## Finding a crystal with a chosen formation energy among crystals that contain tungsten

Which of 14 crystals that contain tungsten has a formation energy of -2.6216 eV/atom, within 0.1000 eV/atom? To find out, the formation energy was calculated for one candidate after another with PBE in GPAW 26.7.0.

The following table shows the mean nearest-neighbour distance of each candidate, which was obtained in earlier calculations.

| candidate | structure | mean nearest-neighbour distance (Å) |
|---|---|---|
| TaWSi4 | P4/mmm | 2.65 |
| VWO4 | Cmmm | 1.97 |
| TaWMoP3 | Cm | 2.47 |
| AlFe2W | Heusler | 2.54 |
| HfWO5 | I4mm | 1.88 |
| Ta2WGe6 | C222 | 2.66 |
| BaWF6 | Fm-3m | 2.06 |
| Ta2WSi6 | C222 | 2.57 |
| TiAl2W | P4/mmm | 2.76 |
| WMo3N4 | P-6m2 | 2.16 |
| NbWCN | R3m | 2.16 |
| TaW7 | C2/m | 2.76 |
| HfWN2 | P-3m1 | 2.23 |
| ZrWS2 | Pmm2 | 2.53 |

The choice of candidates was guided by earlier results for crystals that contain tungsten, in which a larger mean nearest-neighbour distance is mostly accompanied by a higher formation energy. First, TiAl2W was calculated, and the result is -0.1403 eV/atom. The value is above the target, so the next candidate has a smaller mean nearest-neighbour distance. This is VWO4 (1.97 Å), which gives -2.1213 eV/atom. Since the result is too high, I moved to HfWO5, whose mean nearest-neighbour distance is smaller at 1.88 Å, and this gives -2.5653 eV/atom. This is close enough to -2.6216 eV/atom to meet the tolerance, so this crystal is the one that was wanted.